At which strain along [11-20] under uniaxial stress does the electron mean free path at 300 K of ZrB2 (P6/mmm) come to 46.4 nm, within 0.1 nm? We determine this with r2SCAN in the unnamed plane-wave code. Calculations are possible at -0.8, 0, +0.8 and +1.6 % and at no intermediate or further settings.

We start at 0 % and obtain 47.2 nm. To find the direction from a value that is too high, we add a run at -0.8 %, which yields 48.1 nm. A linear estimate from the last two runs places the target near +0.71 %. We run at +0.8 %, the closest setting available, and obtain 46.4 nm. This lies within the tolerance of the target, so the search ends.